Calculations with PBEsol (Quantum ESPRESSO) were run on one candidate after the other to find which of 9 crystals of three elements has an effective hole mass of 0.4 mₑ, with a tolerance of 0.1 mₑ. Before these calculations, the structures had been relaxed with PBE. Listed below is the band gap for each candidate, as known from earlier calculations.

```json
[
  {"candidate": "Al4SbAs3", "structure": "Amm2", "band gap (eV)": 0.658},
  {"candidate": "KPH2", "structure": "P2_1/m", "band gap (eV)": 1.966},
  {"candidate": "BaSnF4", "structure": "P2_1", "band gap (eV)": 3.943},
  {"candidate": "YAlN2", "structure": "R-3m", "band gap (eV)": 0.626},
  {"candidate": "KClO3", "structure": "R3m", "band gap (eV)": 5.160},
  {"candidate": "Zn4CdS5", "structure": "R3m", "band gap (eV)": 1.364},
  {"candidate": "HfSi5N8", "structure": "R-3m", "band gap (eV)": 1.824},
  {"candidate": "KIO3", "structure": "R3m", "band gap (eV)": 2.511},
  {"candidate": "Y2ZrO5", "structure": "Cmcm", "band gap (eV)": 4.261}
]
```

Among crystals of three elements, a larger band gap has mostly gone with a larger effective hole mass in earlier results, and the choice of candidates follows this trend.

For BaSnF4, the first candidate, the result is 3.1 mₑ.

Too high. A crystal with a smaller band gap is chosen, YAlN2 (0.626 eV), and gives 0.4 mₑ.

Because this result lies within the tolerance, this crystal is the one sought, identified after two runs.